For MgCdSn2O6 (R3), the biaxial strain in the (0001) plane giving a volume per atom of 12.20 Å³, within 0.01 Å³, was sought. The runs used SevenNet-0+D3(BJ) in SevenNet. Runs were available for -1, -0.5, 0, +0.5 and +1 %, and only for these.

The search began at 0 %, which gave 12.31 Å³.

−1 % was run next and gave 12.20 Å³. It lay on the side indicated by physics, since stretching a crystal usually gives it more volume and the value so far had been too high. This lay close enough to 12.20 Å³, and the search was ended after two runs.